For ZnSn3O4 (Pmm2), the minimum direct gap should reach 1.85 eV, give or take 0.01 eV. The setting varied is the biaxial strain in the (001) plane, and each run uses PBE+D3(BJ) in Quantum ESPRESSO 7.5. Runs are available only at the following settings: 0, +1, +2 and +3 %.

The first calculation is done at +2 % and comes out at 1.82 eV. The value is below the target, and a single run cannot tell the direction. A second run at 0 % gives 1.76 eV. The last two runs, joined by a straight line, give an estimate of about +3.0 %. The next run therefore goes to +3 %, the nearest available setting, giving 1.86 eV. With 1.86 eV at +3 %, the target of 1.85 eV is met, after three runs in total.